Here we search 13 crystals that contain platinum for a maximum atomic spin moment of 3.633 μB, to within 0.080 μB. Each candidate is calculated in turn with PBEsol, using GPAW 26.7.0. From previous calculations, the mean nearest-neighbour distance of every candidate is known. The table lists them.

```
candidate  structure  mean nearest-neighbour distance (Å)
Fe9Pd2Pt      P4/mmm                               2.6006
FePt       CsCl type                               2.6149
VPt4Ge         P-6m2                               2.5532
FePt            R-3m                               2.6650
MnCoNiPt        Pmmm                               2.5467
MnGaPt2      Heusler                               2.6608
CoNiCu3Pt       P4mm                               2.4956
MnFePt6        Fm-3m                               2.7362
Fe2CoPt         Pmmm                               2.5068
CrPtSb2        P-3m1                               2.7329
Fe2CoPt       I4/mmm                               2.5840
Hf2FePt3        R-3m                               2.6697
Mn2FePt        F-43m                               2.5404
```

Previous results for crystals that contain platinum point to a simple pattern. Where the mean nearest-neighbour distance is larger, the maximum atomic spin moment is mostly larger as well, and the search follows that.

The search opens with Fe2CoPt (Pmmm), and the result is 2.642 μB.

Too low, so the next pick has a larger mean nearest-neighbour distance. That is Fe9Pd2Pt, at 2.6006 Å, and it comes out at 2.670 μB.

Below target. Next is CrPtSb2, chosen for its larger mean nearest-neighbour distance (2.7329 Å), and it gives 2.860 μB.

Since the value falls short, we turn to MnFePt6, with a larger mean nearest-neighbour distance of 2.7362 Å. The result is 3.592 μB.

After four runs, the answer is MnFePt6, whose result of 3.592 μB meets the target of 3.633 μB.